### Picking a crystal by its minimum direct gap from films that contain oxygen

Using r2SCAN in the unnamed code, I calculate the minimum direct gap of 8 films that contain oxygen one by one until one comes to 2.38 eV, within 0.09 eV.

Here is the mean nearest-neighbour distance of each candidate, as known from previous calculations.

| candidate | crystal structure | film | mean nearest-neighbour distance (Å) |
|---|---|---|---|
| Y2Si2O7(110) | C2/m | 10.8 Å | 1.73 |
| HfSiO4(010) | Cmmm | 6.5 Å | 1.82 |
| AlGaO3(100) | C2/m | 11.9 Å | 1.80 |
| MgZn4O5(100) | C2/m | 17.4 Å | 2.03 |
| LaSO(110) | Cmce | 8.0 Å | 2.20 |
| Th5Si5Se4O16(110) | – | 13 Å, Se at the surface | 1.85 |
| SnO2(0001) | P3_221 | 10.4 Å | 1.94 |
| Mg2V2O7(110) | C2/m | 5.0 Å | 1.76 |

In earlier results for films that contain oxygen, the mean nearest-neighbour distance and the minimum direct gap mostly move in opposite directions: a larger mean nearest-neighbour distance usually means a smaller minimum direct gap. I let this guide the search.

I begin the search with Y2Si2O7(110) and obtain 4.86 eV. Since the value is too high, I move to SnO2(0001), whose mean nearest-neighbour distance is larger at 1.94 Å. The result is 2.35 eV. This is the crystal I was looking for, so the search ends after two runs.